Using HSE06+D3 in VASP, we searched for the pressure giving a lattice parameter a of 10.1284 Å for H4C9N2O (C2/m), to within 0.0300 Å. Runs were possible only at 0, 2, 4 and 6 GPa.

A first run at 0 GPa gave 10.4184 Å. The result so far was too high. It is known that pressure usually shortens the lattice parameters, so 2 GPa was chosen next and gave 10.1145 Å. The value was within the tolerance, which ended the search.